The question addressed here is which of 11 crystals of space group P4/mmm has a product of resistivity and mean free path of 9.196 ×10⁻¹⁶ Ω m², within 0.200 ×10⁻¹⁶ Ω m². The product of resistivity and mean free path is calculated with r2SCAN in VASP, one candidate at a time. Earlier calculations provide the volume per atom for each candidate, as given in the following table.

```
candidate  volume per atom (Å³)
Sc2ZnGa                    18.5
TiNb2Ru3                   15.3
InAg2Au                    18.4
Ru3WSi2                    13.1
NiTc                       12.3
In2Co                      19.2
TiAl                       16.0
CuMo                       13.6
AgPd2Sn                    16.9
TaNbC2                     11.2
AgAu2Sn                    19.4
```

In earlier results for crystals of space group P4/mmm, the volume per atom and the product of resistivity and mean free path mostly rise together: a larger volume per atom goes with a larger product of resistivity and mean free path. This is used to select candidates.

A first calculation for CuMo yields 6.126 ×10⁻¹⁶ Ω m². Since the value is too low, a candidate with a larger volume per atom follows, namely AgPd2Sn with 16.9 Å³. The calculation gives 9.410 ×10⁻¹⁶ Ω m². A straight line through the last two results puts the target at a volume per atom of about 16.7 Å³. TiAl comes nearest among those left, at 16.0 Å³. It gives 9.184 ×10⁻¹⁶ Ω m². This identifies the crystal sought, after three runs.